Sought: the share of N replaced by P that gives RbTiCuN2 (P-4m2) a lattice parameter c of 6.412 Å ± 0.070 Å. Method: MACE-MPA-0. Program: MACE. Calculations are available only at 0, 25, 50, 75 and 100 %.

An initial calculation at 50 % gives 7.199 Å. The result lies above the target. To find out which way the value moves, a run at 100 % is made, giving 7.751 Å.

The change went against the target, so the next setting, 25 %, lies on the other side. It gives 6.817 Å. A further step in the same direction, to 0 %, gives 6.438 Å. This meets the target within the tolerance. No further runs were made.

All runs described above are listed below in the order in which they were carried out.

```
share replaced (%),c (Å)
50,7.199
100,7.751
25,6.817
0,6.438
```